Goal: find the strain along [0001] under uniaxial stress at which the effective hole mass of Al5GaN6 (P3m1) reaches 0.889 mₑ, within 0.009 mₑ. Calculations with PBEsol in Quantum ESPRESSO are used to answer this. Available settings for the runs: -1.2, 0, +1.2 and +2.4 %, and no others.

The search starts at +2.4 %, which gives 0.711 mₑ. Undershoot on run one, taken at the limit of the settings. Moving inward to 0 %, the value is 0.765 mₑ. Right direction, too short a step. Moving on to -1.2 % gives 0.887 mₑ. That is within tolerance, so the search stops here.

Below is the full list of runs, kept in the order in which they were done.

| strain (%) | hole mass (mₑ) |
|---|---|
| 2.4 | 0.711 |
| 0 | 0.765 |
| -1.2 | 0.887 |